Using PBEsol in VASP, the maximum zone-centre phonon frequency without LO shift of 12 crystals that contain arsenic is calculated one candidate at a time until one lies within 20.00 cm⁻¹ of 345.83 cm⁻¹.

The following table lists the mean atomic mass of each candidate, which is already available.

| candidate | structure | mean atomic mass (u) |
|---|---|---|
| In4SbAsP2 | Pmm2 | 89.74 |
| Al5Sb3As2 | I-4m2 | 65.00 |
| MoAs | I4_1md | 85.44 |
| MgHgPb2As4 | I-4 | 117.37 |
| Ba2TaAsO6 | Fm-3m | 62.65 |
| GaBiAsP | P3m1 | 96.15 |
| NbAsO5 | P4/nmm | 35.40 |
| Na2MgZnAs2 | P-4m2 | 47.58 |
| Al4GaAs3P2 | I-4m2 | 46.44 |
| In5As2P3 | R3m | 81.69 |
| Al2Ga3SbAs3N3 | P31m | 54.31 |
| Ca2Sc2As2C | P-6m2 | 47.42 |

Earlier results for crystals that contain arsenic show that those with a higher mean atomic mass mostly have a lower maximum zone-centre phonon frequency without LO shift. This trend guides the choice of candidates. The first candidate is In4SbAsP2, with a maximum zone-centre phonon frequency without LO shift of 302.88 cm⁻¹. This lies below the target. With its lower mean atomic mass of 85.44 u, MoAs is calculated next and gives 293.94 cm⁻¹. MoAs does not follow the expected trend: its result moved away from the target. Other factors besides the mean atomic mass matter, and further candidates are calculated. Being below the target, this calls for a lower mean atomic mass. In5As2P3, at 81.69 u, gives 322.68 cm⁻¹. The value is too low, so we turn to Al5Sb3As2, whose mean atomic mass is lower at 65.00 u. Its result is 352.04 cm⁻¹. The crystal matches the target value 345.83 cm⁻¹ within the tolerance, which ends the search.